We look for the pressure at which the lattice parameter c of AgCNO (P2_1/m) reaches 5.553 Å within 0.005 Å, and answer this with r2SCAN+D3(BJ) calculations in VASP 6.6.1. Only the settings 0, 1.5, 3 and 4.5 GPa are open to calculation.

Our first run uses 0 GPa and returns 5.596 Å. The current result is too high. It is known that pressure usually shortens the lattice parameters. The search accordingly steps to 3 GPa, where the value becomes 5.513 Å.

From a linear estimate through the last two runs, the target lies at about 1.6 GPa. The closest setting we can use is 1.5 GPa, which gives 5.552 Å. This lies within the tolerance of the target, so the search ends.

All runs discussed above appear below, listed in the order in which they ran.

| pressure (GPa) | c (Å) |
|---|---|
| 0 | 5.596 |
| 3 | 5.513 |
| 1.5 | 5.552 |